# Adjusting biaxial strain in the (0001) plane to set the volume per atom of MgSc2C2 (P-6m2)

For MgSc2C2 (P-6m2), the biaxial strain in the (0001) plane giving a volume per atom of 15.45 Å³, within 0.03 Å³, was sought. The runs used PBE in Quantum ESPRESSO 7.5. Runs were available for -1, -0.5, 0, +0.5 and +1 %, and only for these.

The run at +0.5 % came first and yielded 15.86 Å³. It is known that stretching a crystal usually gives it more volume. With the value too high, 0 % was chosen next and gave 15.72 Å³.

A straight line through the last two runs reached the target at about -0.96 %. The nearest available setting was -1 %, which gave 15.45 Å³. The search ended here, since the result was within the tolerance.